The aim is to find the thickness of a film with (001) faces at which the electron affinity of MgTa2O6 (P4_2/mnm) reaches 6.01 eV, within 0.05 eV. This is determined with LDA calculations in SIESTA. The calculations used crystal structures relaxed with PBEsol. Runs are available at 4.6, 9.2, 13.8 and 18.4 Å and at no intermediate or further settings.

Starting at 9.2 Å, the calculated value is 5.20 eV. Too low a value was obtained. With only one run the direction is unknown, so a second one is done at 18.4 Å. It gives 5.00 eV. The last step went in the wrong direction, so the next run is at 4.6 Å, on the other side. It gives 6.02 eV. This meets the target within the tolerance. The search stops here, with three runs made in total.